The question is which of these 14 elemental crystals has a Sommerfeld coefficient of 1.98 mJ/(K²·mol of atoms), within 0.40 mJ/(K²·mol of atoms). The Sommerfeld coefficient is calculated with PBEsol+DMFT in w2dynamics, one candidate at a time. Before these calculations, the structures had been relaxed with r2SCAN. The DMFT results are for the paramagnetic state at 600 K. The table lists the maximum instantaneous d-shell moment for each candidate, as obtained in earlier calculations.

```
candidate  structure  max. instantaneous moment of a d shell (μB)
Mo               bcc                                         1.75
Nb               hcp                                         1.75
Cr               bcc                                         1.93
Mo               fcc                                         1.78
Nb             Fd-3m                                         1.77
Mo              Fddd                                         1.75
Ni               fcc                                         1.04
Co               fcc                                         1.61
V                bcc                                         1.93
Mo              Ibam                                         1.78
Ti              Ibam                                         1.68
Rh               bcc                                         1.34
Pd              R-3m                                         0.73
Pd               hcp                                         0.73
```

Among elemental crystals, a larger maximum instantaneous d-shell moment has mostly gone with a smaller Sommerfeld coefficient in earlier results, so the next candidate is chosen accordingly.

I started with Mo (Ibam) and got a Sommerfeld coefficient of 3.11 mJ/(K²·mol of atoms). To bring the value down, the next candidate has a larger maximum instantaneous d-shell moment: Cr (1.93 μB). The result is 1.90 mJ/(K²·mol of atoms). That matches the target within the tolerance, so the search stops with this crystal.